Searching crystals of space group P-6m2 for a wanted elastic constant C13

Question for this entry: which of the 12 crystals of space group P-6m2 reaches an elastic constant C13 of 35 GPa (within 5 GPa)? Each candidate gets its own PET-OMat-S calculation in UPET.

Earlier calculations give the following mean nearest-neighbour distances for the candidates:

```
candidate	mean nearest-neighbour distance (Å)
Cu4Te3Se	2.683
TaNb4C2N3	2.246
Zr2Hf2CN3	2.301
TaNb4P5	2.551
In2Ni3Cu	2.545
Co6NiIr	2.489
ZnCo6P4	2.267
Nb4CrC2N3	2.196
Cr4MoN5	2.046
Ti6GaSn	2.885
MnGa2SiO6	1.862
MgCd3	3.083
```

From what I have seen before for crystals of space group P-6m2, the elastic constant C13 tends to fall as the mean nearest-neighbour distance rises. I pick candidates on that basis.

For TaNb4C2N3, the first candidate, the result is 152 GPa. Above target. Next candidate: MgCd3, mean nearest-neighbour distance 3.083 Å, which is larger. It gives 36 GPa. That matches 35 GPa within tolerance, so I have my crystal.